**Which biaxial strain in the (0001) plane gives the target volume per atom for TaNbCN (P-6m2)**

I searched for the biaxial strain in the (0001) plane that gave TaNbCN (P-6m2) a volume per atom of 11.476 Å³ within 0.040 Å³, calculating each setting with PET-MAD-S 1.6 in UPET. The calculations could only be run at -2, -1, 0, +1 and +2 %.

The starting point was 0 %, and the run there gave 11.229 Å³. Since stretching a crystal usually gives it more volume and the current value was too low, the next run went to +2 %. That run gave 11.594 Å³.

A straight line through the last two runs reached the target at about +1.4 %. The nearest available setting was +1 %, which gave 11.411 Å³. Neither +1 % nor +2 % gave a result within the tolerance, although these two neighbouring settings straddled 11.476 Å³. Interpolating linearly between them gave about +1.4 %. Of the two, +1 % came closest with 11.411 Å³.